To determine at which biaxial strain in the (0001) plane the strain normal to the plane of Ga2InN3 (P3m1) comes to -0.81 % (within 0.10 %), we performed a series of PET-OMat-S calculations with UPET. Runs can be carried out only at -2, -1, +1 and +2 %, with no intermediate settings.

Starting at -1 %, we obtain 0.49 %. So far the value is too high. It is known that a crystal that is stretched in a plane usually gets thinner across it, and the search therefore continues with +1 %, for which we obtain -0.51 %. A straight line through the last two runs reaches the target at about +1.6 %. The nearest available setting is +2 %, which gives -1.00 %. The search ends without a setting inside the tolerance. The neighbouring settings +1 % and +2 % give results on either side of -0.81 %, and of these, +2 % is the closer, with -1.00 %. Linear interpolation between the two gives about +1.6 % for the target.

The table below lists all of the runs described above, in the order in which they were carried out.

| strain (%) | normal strain (%) |
|---|---|
| -1 | 0.49 |
| 1 | -0.51 |
| 2 | -1.00 |